### Finding the pressure that gives AlRh (CsCl type) a chosen change in volume per atom

At which pressure does the change in volume per atom of AlRh (CsCl type) reach -0.7 %, within 0.1 %? rev-vdW-DF2 calculations in CP2K 2026.2 answer this. Runs are possible at 1.5, 3, 4.5 and 6 GPa, and at no other setting.

We begin with 6 GPa. The result is -2.8 %. The first run uses the extreme setting and gives a value that is too low. Only settings on one side remain, so the search moves to 3 GPa, which gives -1.5 %.

The linear estimate from the last two runs points to about 1.2 GPa. We run at 1.5 GPa, the closest available setting, and obtain -0.7 %. With this run the target -0.7 % is met within the tolerance. The search is complete after three runs.